**Finding the pressure that gives Gd2GaAu2P (P-6m2) a chosen change in volume per atom**

I wanted to know at which pressure the change in volume per atom of Gd2GaAu2P (P-6m2) reaches −3.77 %, within 0.50 %. I answered this with calculations using PET-OMat-S in UPET 0.3.1. Only the settings 2, 4, 6 and 8 GPa are open to calculation here.

My first run was at 2 GPa, and the result is −2.62 %. The first run was at an extreme setting and gave a value that was too high. Only settings on one side of it remain, so I continued with 4 GPa, which gives −4.99 %. I stopped without a setting that matches. The target, −3.77 %, falls between the results at 2 GPa and 4 GPa, which are adjacent, and neither is close enough. The nearest result belongs to 2 GPa and is −2.62 %. Joining the two results by a straight line, I estimate that −3.77 % would be reached at about 3.0 GPa.